This search looked for the share of Zn replaced by Be that brought the entropy at 298 K of ZnSe (zinc blende) to 28.11 J/(K·mol of atoms), within 0.70 J/(K·mol of atoms), using LDA calculations in VASP. The calculations could be set up only at the following settings: 0, 25, 50, 75 and 100 %.

The starting point was 100 %, where the value came out as 21.21 J/(K·mol of atoms).
The value from the first run, made at the edge of the available settings, was too low. This left settings on one side only. 75 % came next and gave 24.77 J/(K·mol of atoms).
A straight line through the last two runs reached the target at about 52 %. The nearest available setting was 50 %, which gave 28.29 J/(K·mol of atoms).
That value was close enough to 28.11 J/(K·mol of atoms), and the search stopped there, having taken three runs.